The aim is to identify the shear strain between [001] and [100] for which NiRu (P4/mmm) exhibits a mean nearest-neighbour distance of 2.5346 Å within 0.0020 Å. The calculations employ r2SCAN as implemented in VASP. Runs could be performed exclusively at 0, +1.5, +3 and +4.5 %, and no intermediate settings were considered.

We begin at 0 %, which gives 2.5748 Å. A result that is too high at the outermost setting leaves only one direction open. The subsequent run therefore used +1.5 %, for which the value was 2.5613 Å. The straight line through the preceding two runs meets the target at roughly +4.5 %. At the nearest available setting, +4.5 %, the result is 2.5341 Å. The value thus meets the target of 2.5346 Å within the stated tolerance, and the search ends here after three runs.

The table below lists each of the runs discussed, in the order of execution.

```
strain (%)	mean nearest-neighbour distance (Å)
0	2.5748
1.5	2.5613
4.5	2.5341
```